## Which of the films with (001) faces has the wanted electron affinity

Goal: which of 14 films with (001) faces has an electron affinity of 5.0 eV, within 0.2 eV? Electron affinity calculated one candidate at a time, with PW91 in GPAW. Structures were relaxed beforehand with a different method, PBE.

Earlier calculations give the band gap of each candidate. They are listed below.

```
candidate,crystal structure,film,band gap (eV)
Co2SbAsS2(001),P2_1,17.2 Å,0.30
NbInO4(001),P2/c,7.8 Å,2.28
ZnF2(001),rutile,7.9 Å,3.52
BaWO4(001),I4_1/a,9.7 Å,4.48
MgHf2O5(001),Cmcm,10.5 Å,3.56
SnO2(001),Pbcn,10.6 Å,0.50
HfO2(001),rutile,8.1 Å,3.15
Ag2CO3(001),P2_1/m,15.0 Å,0.79
WSBr(001),F-43m,5.0 Å,0.27
Ga2Ge2O7(001),C2/c,13.9 Å,2.70
MgO(001),rock salt,17.0 Å,3.63
Sc2AlN3(001),I4/mmm,6.5 Å,0.81
NaLuO2(001),I4_1/amd,7.5 Å,2.72
SiO2(001),P4_2/mnm,4.0 Å,1.98
```

Among films with (001) faces, earlier results link a larger band gap to a smaller electron affinity in most cases. The choice follows this.

Started with SnO2(001). Got 6.9 eV. The value is too high. With a larger band gap of 2.28 eV, NbInO4(001) is next and gives 4.3 eV. Linear estimate for band gap: 1.80 eV. SiO2(001) is closest among those left, with 1.98 eV. Value 5.1 eV. The crystal we looked for is found. The search ends.